Among 11 crystals that contain selenium, we want one whose maximum zone-centre phonon frequency without LO shift comes to 325 cm⁻¹, within 8 cm⁻¹. The calculations use PET-MAD-S 1.6 in UPET 0.3.1, one candidate at a time.

Before we start, it helps to look at the mean nearest-neighbour distance of each candidate. These values come from earlier calculations:

| candidate | structure | mean nearest-neighbour distance (Å) |
|---|---|---|
| KTe2Se6 | R-3m | 2.72 |
| MgHg2TeSe2 | Immm | 2.84 |
| Mg7Te5SeS | Cm | 2.66 |
| Au3AsSe4 | I-42m | 2.51 |
| Sc4ZnCdSe8 | C2 | 2.54 |
| In2TeSe | R-3m | 3.00 |
| Zn3Hg2Se2S3 | R3m | 2.41 |
| Cd3SnTe2Se2 | Pmmm | 2.95 |
| Ge7Te6Se | R3 | 2.75 |
| Hg3Pb3Se4S2 | P4mm | 2.79 |
| Sn4Te2SeS | Pmm2 | 2.94 |

Earlier results for crystals that contain selenium show that those with a larger mean nearest-neighbour distance mostly have a lower maximum zone-centre phonon frequency without LO shift. We use this to guide our choice. First we calculate Ge7Te6Se and get a maximum zone-centre phonon frequency without LO shift of 178 cm⁻¹. The value is below the target. We move to a smaller mean nearest-neighbour distance and pick Zn3Hg2Se2S3, with 2.41 Å, which gives 330 cm⁻¹. We have found our crystal, so the search is finished.